# Locating the biaxial strain in the (001) plane that yields a desired volume per atom for ZrO2 (P4_2/nmc)

The aim is a volume per atom of 11.524 Å³ (tolerance 0.040 Å³) for ZrO2 (P4_2/nmc), to be reached by varying the biaxial strain in the (001) plane. Calculations use PBEsol in Quantum ESPRESSO. Calculations are available only at -2.4, -1.2, 0, +1.2 and +2.4 %.

We start at +1.2 % and obtain 11.306 Å³. +2.4 % is chosen next because the value is too low and stretching a crystal usually gives it more volume. This run gives 11.528 Å³. This value falls inside the tolerance, which concludes the search.